Among 11 crystals of space group R32, one is sought whose band gap lies within 0.1 eV of 3.9 eV. Candidates are calculated one after the other, using HSE06 in VASP 6.6.1. Structures were relaxed beforehand with PBE.

The table below gives the known mean atomic mass of every candidate.

| candidate | mean atomic mass (u) |
|---|---|
| SnO2 | 50.2 |
| Be2TlBO3F2 | 35.5 |
| YScAl2O6 | 28.4 |
| ScGa3B4O12 | 24.5 |
| LaGa3B4O12 | 29.2 |
| SrSnBi2O6 | 72.0 |
| LaIn3B4O12 | 35.9 |
| LaAl2BiO6 | 49.8 |
| LaSc2BiO6 | 53.4 |
| Ca2SiCO6 | 21.6 |
| YGa3B4O12 | 26.7 |

Earlier results for crystals of space group R32 show that a higher mean atomic mass mostly goes with a smaller band gap. This guides the choice of candidates.

The first candidate is Be2TlBO3F2. Its band gap comes out at 5.8 eV. The result is above the target. The next candidate should have a higher mean atomic mass. LaSc2BiO6, at 53.4 u, gives 2.9 eV. A straight line through the last two results puts the target at a mean atomic mass of about 47.2 u. Of the candidates left, LaAl2BiO6 comes nearest, with 49.8 u. It gives 3.7 eV. The result is below the target. The next candidate should have a lower mean atomic mass. LaIn3B4O12, at 35.9 u, gives 5.0 eV. Search closed without a match after four runs. The results so far and the search rule put the wanted mean atomic mass between 35.9 u and 49.8 u. No untried candidate has a mean atomic mass in that interval. The closest result was that of LaAl2BiO6, at 3.7 eV.